Among 14 crystals that contain cadmium, which one reaches an elastic constant C12 of 93.2 GPa, to within 3.0 GPa? Candidates are calculated one by one with MACE-MPA-0 in MACE. For each candidate, the table below lists the volume per atom from earlier calculations.

| candidate | volume per atom (Å³) |
|---|---|
| Mg2CdSnSe4 (P4/mmm) | 23.55 |
| CdPbSe2 (R-3m) | 26.65 |
| Zn4CdNiAu2 (R-3m) | 15.62 |
| Mg3CdO4 (P3m1) | 13.25 |
| CdO (rock salt) | 13.60 |
| TbCdAs (P-6m2) | 23.22 |
| HfCd2SnO6 (P4/m) | 12.86 |
| Mg3Cd4O7 (R3m) | 14.91 |
| La2CdMoO6 (R-3) | 14.34 |
| HfCdSb2 (P3m1) | 30.99 |
| V3Cd8Pd (P4/mmm) | 19.15 |
| MgMnCdO3 (P3m1) | 14.46 |
| Mn2CdSiO6 (P-3m1) | 11.27 |
| Zn2Cd2HgS5 (R3m) | 23.95 |

For crystals that contain cadmium, earlier results suggest that a larger volume per atom mostly goes with a lower elastic constant C12, and the choice of candidates follows this. Zn2Cd2HgS5 is calculated first and gives 38.4 GPa. Too low, so I pick Mg3Cd4O7, whose volume per atom is smaller at 14.91 Å³. Its result is 61.9 GPa. Since the value is too low, a smaller volume per atom is needed. HfCd2SnO6 has 12.86 Å³ and gives 125.8 GPa. A straight line through the last two results puts the target at a volume per atom of about 13.91 Å³. Of those left, CdO comes nearest (13.60 Å³). It gives 94.9 GPa. The search is complete after four runs, since this crystal is the one that was looked for.